Among 11 crystals of three elements, I want the one whose density comes to 5.502 g/cm³ within 0.100 g/cm³. The density is calculated with rVV10 in the unnamed code, candidate by candidate. Known mean atomic mass of each candidate:

```
candidate  structure  mean atomic mass (u)
GeSnO2        P4/nmm                 55.83
NbFeS4         P-6m2                 46.17
ZnGe3O4         Pmm2                 43.41
SiGe2C         P-6m2                 46.34
Ga4TeSe3        P3m1                 80.43
ZnH6C2        P2_1/c                 10.61
Sn2SeS        Pmn2_1                 87.11
TeH8C13         P2/c                 13.26
Ge2Sb2O5       P-3m1                 52.09
GeSn3O4           Cm                 61.59
ScB2N3          Amm2                 18.10
```

In earlier results for crystals of three elements, mean atomic masses and densities mostly rise together, a higher mean atomic mass with a higher density. That guides which candidate I try.

1. The first crystal I calculate is GeSn3O4, with a density of 5.726 g/cm³.
2. The result is too high. Next is GeSnO2, with a mean atomic mass of 55.83 u, which is lower. It gives 5.511 g/cm³.

This is the crystal sought. Search finished after two runs.